Finding the biaxial strain in the (001) plane that gives AlGa5As6 (Cm) a chosen in-plane stress

At which biaxial strain in the (001) plane does the in-plane stress of AlGa5As6 (Cm) reach 1.0 GPa, within 0.2 GPa? PBE calculations in GPAW 26.7.0 answer this. Runs are possible at -1.5, -0.75, +0.75 and +1.5 %, and at no other setting.

We start at -0.75 % and obtain -1.1 GPa. We know that more stretching needs more tensile stress. With the current value too low, this points to +1.5 %, which yields 2.0 GPa. A linear estimate puts the target at about +0.77 %. The closest available setting is +0.75 %, which yields 1.1 GPa. With this run the target 1.0 GPa is met within the tolerance. The search is complete after three runs.